**Tuning the minimum optical phonon frequency of CdO (wurtzite) by biaxial strain in the (11-20) plane**

This section determines the biaxial strain in the (11-20) plane for which the minimum optical phonon frequency of CdO (wurtzite) is 56 cm⁻¹ within 1 cm⁻¹. All runs use PET-OMat-S in UPET. Runs are available at 0, +1, +2 and +3 % and at no intermediate or further settings.

The first run, at 0 %, gives 64 cm⁻¹. The first run used a setting at one end of the available range, and the result was too high. Only settings on one side are therefore left, and +1 % was run next. It gave 62 cm⁻¹. The last step did not go far enough, although the direction was correct. The run at +2 % gives 55 cm⁻¹. This is within the tolerance, so the search ends after three runs.